Finding the biaxial strain in its plane that gives SnSe (single layer) the wanted electron affinity

For SnSe (single layer), the biaxial strain in its plane is varied until the electron affinity is 3.77 eV within 0.01 eV. Each run is a PBEsol calculation in VASP 6.6.1. Calculations are available at 0, +1.5, +3 and +6 % and at no other settings.

Starting at 0 %: 3.51 eV. Since the first run was at the end of the range and already came out too low, the search can move in one direction only. +1.5 % gives 3.59 eV. By a straight line through the last two points, the target lies at about +4.9 %. The run at +6 %, the closest setting available, gives 3.78 eV. Target reached within the tolerance after three runs, so no further runs are needed.